Tuning the in-plane stress of Zr2HfTiO8 (C222) by biaxial strain in the (010) plane

The question is which biaxial strain in the (010) plane gives Zr2HfTiO8 (C222) an in-plane stress of 8.6 GPa, within 0.8 GPa. It was answered by calculations with LDA in SIESTA. Bear in mind that we can only look at -3, -1.5, +1.5 and +3 %, since those are the settings for which runs can be done here.

A first calculation at −1.5 % yields −4.1 GPa. The value so far is too low. Since more stretching needs more tensile stress, the next setting to try is +1.5 %, which gives 4.3 GPa. A straight-line estimate through the last two runs lands at about +3.0 %. Since +3 % is the nearest available setting, that was run next, giving 8.4 GPa. That meets the target within the tolerance, which ends the search after three runs.

The runs described in this entry are summarised below, in the order in which they were run.

```
strain (%)  in-plane stress (GPa)
−1.5                         −4.1
1.5                           4.3
3                             8.4
```